The aim is to find, among 15 crystals that contain indium, a crystal whose effective electron mass is 0.358 mₑ to within 0.010 mₑ. The effective electron mass was computed with r2SCAN+rVV10 in VASP, one candidate at a time. The geometries entering these calculations come from a prior relaxation with r2SCAN. The following table lists the band gap of each candidate, taken from earlier calculations.

```json
[
  {"candidate": "Al2In2BN5", "structure": "I-4m2", "band gap (eV)": 1.39},
  {"candidate": "InPO4", "structure": "P3_121", "band gap (eV)": 3.77},
  {"candidate": "In2O3", "structure": "R-3c", "band gap (eV)": 1.73},
  {"candidate": "Al2Ga3InAs6", "structure": "P3m1", "band gap (eV)": 0.72},
  {"candidate": "In6SbAsP4", "structure": "C222", "band gap (eV)": 0.44},
  {"candidate": "ScInO3", "structure": "R32", "band gap (eV)": 3.46},
  {"candidate": "In2O3", "structure": "P3_121", "band gap (eV)": 0.79},
  {"candidate": "ZnIn4CdSe8", "structure": "C2", "band gap (eV)": 1.39},
  {"candidate": "ScAl2In2N5", "structure": "I-4m2", "band gap (eV)": 1.48},
  {"candidate": "NaInO2", "structure": "I-42d", "band gap (eV)": 1.87},
  {"candidate": "AlGa3InSb4As", "structure": "Cm", "band gap (eV)": 0.52},
  {"candidate": "ZnIn2S4", "structure": "I-4", "band gap (eV)": 2.05},
  {"candidate": "ScInN2", "structure": "P3m1", "band gap (eV)": 1.14},
  {"candidate": "In3As2P", "structure": "C222", "band gap (eV)": 0.35},
  {"candidate": "AlInO3", "structure": "R3c", "band gap (eV)": 3.07}
]
```

Among crystals that contain indium, a larger band gap mostly goes with a larger effective electron mass, according to earlier results. This guides which candidate to try next.

The search begins with NaInO2. Its effective electron mass is 0.320 mₑ.

This is too low, so the next candidate should have a larger band gap. We chose AlInO3, with a band gap of 3.07 eV, which gives 0.311 mₑ.

Here the rule of thumb does not hold: AlInO3 moves the result away from the target. Other factors besides the band gap evidently matter, and the search continues. Since the result is too low, we moved to a larger band gap and calculated ScInO3 (3.46 eV), obtaining 0.364 mₑ.

This crystal satisfies the target of 0.358 mₑ, which ends the search.